Biaxial strain in the (001) plane required for a given minimum direct gap of Mg3Zn2Cd3O8 (Pmm2)

For Mg3Zn2Cd3O8 (Pmm2), the biaxial strain in the (001) plane is adjusted until the calculated minimum direct gap lies within 0.01 eV of 1.78 eV. All runs use LAK in VASP. Structures: relaxed with r2SCAN prior to these calculations. Runs can be performed at -3, -1.5, 0, +1.5 and +3 %, and at no other setting.

At -1.5 % the calculation yields 1.91 eV. Result above target, direction unknown. Second run at -3 %: 1.92 eV.

The last step went the wrong way, so the next run is at 0 %, on the other side. It gives 1.88 eV. Since the value approached the target without reaching it, the setting is moved further, to +3 %, giving 1.77 eV. The result lies within the tolerance, so the search ends here.